The band gap of crystals of four elements: finding a match to a target

With HSE06 in the unnamed code, the band gap of 10 crystals of four elements is calculated in turn to find one within 0.20 eV of 3.92 eV. The structures were relaxed beforehand with PBE. Known values of mean atomic mass for the candidates:

\begin{tabular}{lrr}
\hline
candidate & structure & mean atomic mass (u) \\
\hline
Nb2WMoO8 & C2/m & 49.5 \\
K2MgFeF6 & C2/m & 27.2 \\
Zr2PtSnS8 & C2/m & 62.7 \\
Ba2VPO6 & P4/mmm & 45.3 \\
Mg4SiGeO8 & I-4 & 23.3 \\
KLaTi2O6 & Pmm2 & 37.0 \\
Mg2AlIn3S8 & R-3m & 48.3 \\
Hf4TeSe2S5 & Cm & 96.7 \\
GaAgAsCl & I2\_12\_12\_1 & 72.0 \\
Hf2FeCuO6 & R3 & 57.2 \\
\hline
\end{tabular}

For crystals of four elements, earlier results link a higher mean atomic mass to lower values of band gap in most cases, which guides the choice of candidate.

For Hf4TeSe2S5, the first candidate, the band gap is 0.76 eV. That is too low, so a crystal with a lower mean atomic mass comes next: Hf2FeCuO6, with 57.2 u. It gives 1.43 eV. Too low. Moving to a lower mean atomic mass, the next candidate is Mg4SiGeO8 (23.3 u), which yields 5.33 eV. Through the last two results, a straight line meets the target near a mean atomic mass of 35.6 u. KLaTi2O6, with 37.0 u, is closest of those left and gives 3.63 eV. By a straight line through the last two points, the target lies at a mean atomic mass near 34.7 u. The closest candidate left, K2MgFeF6 at 27.2 u, yields 3.88 eV. The search therefore ends here with the crystal sought.